## Finding the strain along [001] under uniaxial stress that gives LaP (rock salt) the wanted density

The question is at which strain along [001] under uniaxial stress the density of LaP (rock salt) reaches 5.108 g/cm³, within 0.005 g/cm³. I answered it with r2SCAN calculations in VASP 6.6.1. Only -1.5, -0.75, 0, +0.75 and +1.5 % are available as settings for the runs, so intermediate values can't be checked directly.

The first run, at 0 %, gives 5.055 g/cm³. As the value is too low and stretching a crystal usually lowers its density, the search shifts to -1.5 %. That run gave 5.108 g/cm³. That's within the tolerance, so the search is done.